For LiH (rock salt), the minimum direct gap depends on the thickness of a film with (110) faces. We look for the setting that gives 3.388 eV, within 0.020 eV, using PBE in ABINIT. Not every setting can be computed. The runs are limited to 5.7, 8.5, 11.4 and 14.2 Å.

The first run, at 11.4 Å, gives 3.093 eV. The result is too low, but one point alone does not show the direction. A second run at 8.5 Å gives 3.222 eV. The change helped, yet the target is still ahead. The next run, at 5.7 Å, yields 3.400 eV. The result lies within the tolerance, so no further runs are needed.

The table below lists every run described above, in the order in which it was made.

| thickness (Å) | minimum direct gap (eV) |
|---|---|
| 11.4 | 3.093 |
| 8.5 | 3.222 |
| 5.7 | 3.400 |